The question was which of 14 crystals of three elements had a volume per atom of 13.4 Å³, within 0.8 Å³. The volume per atom was calculated for one candidate at a time with PET-OMat-S+D3(BJ) in UPET.

The search made use of the mean atomic mass, known for every candidate, as listed in the following table.

\begin{tabular}{lrr}
\hline
candidate & structure & mean atomic mass (u) \\
\hline
InCuTe2 & P-4m2 & 108.39 \\
Al2SbAs & P3m1 & 62.66 \\
SiSnC2 & P6\_3mc & 42.70 \\
MgSn2Br6 & P-31m & 82.35 \\
Ti3GeO8 & P312 & 28.69 \\
InAlSb2 & R3m & 96.33 \\
SrSiN2 & P2\_1/c & 35.93 \\
Sc3In2N5 & C2/m & 43.45 \\
ZrTiO4 & Pmn2\_1 & 33.85 \\
Bi2TeSe2 & R-3m & 140.70 \\
Zn2SeS & P-4m2 & 60.45 \\
ZrSnS4 & P-3m1 & 56.36 \\
InB7N8 & Cmm2 & 18.91 \\
GaAlSb2 & R3m & 85.06 \\
\hline
\end{tabular}

In selecting candidates, I relied on the trend found earlier for crystals of three elements: those with a higher mean atomic mass mostly showed a larger volume per atom.

The calculation for InB7N8, the first candidate, gave 9.6 Å³. The result was too low. A candidate with a higher mean atomic mass was therefore chosen, SrSiN2 at 35.93 u, and it gave 13.6 Å³. With this result the crystal being looked for had been found, after two runs.